### Searching among crystals that contain barium for a given transverse speed of sound

Which of 15 crystals that contain barium has a transverse speed of sound of 2.72 km/s, within 0.10 km/s? To find out, the transverse speed of sound is calculated with PBE in VASP 6.6.1 for one candidate at a time.

The table below lists the mean atomic mass of each candidate, which is already known.

```
candidate                  mean atomic mass (u)
Ba2TaBiO6 (C2/m)                           76.1
BaZrAg2Te4 (Cmm2)                         119.3
BaScAlB2O7 (R3)                            28.6
Ba2ZrNbO6 (Fm-3m)                          55.5
BaSrCl4 (P4/mmm)                           61.1
BaSr3F8 (Pm-3m)                            46.0
Ba3CaBr8 (Pm-3m)                           90.9
BaZnNF (P4/nmm)                            58.9
Ba2SrHf3O9 (P4/mmm)                        69.4
Ba4TiSn3O12 (Im-3m)                        57.3
BaCaZr2O6 (Pmm2)                           45.6
BaHg (CsCl type)                          169.0
Ba2HfTiO6 (Fm-3m)                          59.7
Ba2ZrTiO6 (Fm-3m)                          51.0
BaPbO3 (cubic perovskite)                  78.5
```

In the search that follows, one guide is the trend seen earlier for crystals that contain barium: where the mean atomic mass is higher, the transverse speed of sound is mostly lower. Calculated first, Ba2ZrTiO6 has a transverse speed of sound of 4.01 km/s. With the last value too high, Ba3CaBr8 is taken next, as its mean atomic mass (90.9 u) is higher. The calculation yields 1.27 km/s. A straight line through the last two results puts the target at a mean atomic mass of about 69.8 u. Of the crystals left, Ba2SrHf3O9 comes nearest, at 69.4 u, and gives 3.57 km/s. This is too high, so a crystal with a higher mean atomic mass comes next: BaPbO3, with 78.5 u. It gives 2.76 km/s. Since this falls within the tolerance, the search is complete and this crystal is the answer.